Solving for the biaxial strain in the (001) plane at which GaP (zinc blende) reaches a target minimum direct gap

Task: find the biaxial strain in the (001) plane that brings the minimum direct gap of GaP (zinc blende) to 1.558 eV. The result may deviate by 0.008 eV. We compute with PBE in CP2K 2026.2. Only the following settings can be computed: -2.25, -1.5, -0.75 and 0 %.

The search begins at 0 %. This gives 1.489 eV.

An extreme setting was tried first. The value there is too low. Only one direction is left open. Setting -1.5 % is run next. It yields 1.573 eV.

The runs at -1.5 % and 0 % lie on either side of the target. A run at -0.75 %, between them, follows. It returns 1.532 eV.

No available setting meets the target of 1.558 eV. It falls between the results for -1.5 % and -0.75 %. These two settings are neighbours. Neither is close enough. The nearer one is -1.5 % at 1.573 eV. Linear interpolation puts the target near -1.23 %.